Our question: which of 9 crystals of space group P-43m that contain tin has an estimated Vickers hardness of 9.0 GPa, within 0.8 GPa? We calculate the estimated Vickers hardness for one candidate at a time, with LDA in CP2K 2026.2. The table below lists the bulk modulus for each candidate. These values come from earlier calculations.

```
candidate,bulk modulus (GPa)
Ge7Sn,66.9
SiGe4Sn3,61.5
Si3Ge4Sn,76.6
Si3SnC4,205.1
Si7Sn,87.6
Ge3Sn5,52.5
Si3Sn5,59.8
Sn5C3,98.4
SnC7,303.0
```

Among crystals of space group P-43m that contain tin, a higher bulk modulus mostly goes with a higher estimated Vickers hardness. This guides our choice.

Our first calculation is for Si3SnC4. It gives 24.9 GPa. Since the value exceeds the target, the next candidate should have a lower bulk modulus. This is Si7Sn, at 87.6 GPa, which yields 8.7 GPa. This crystal meets the target, 9.0 GPa, and we stop after two runs.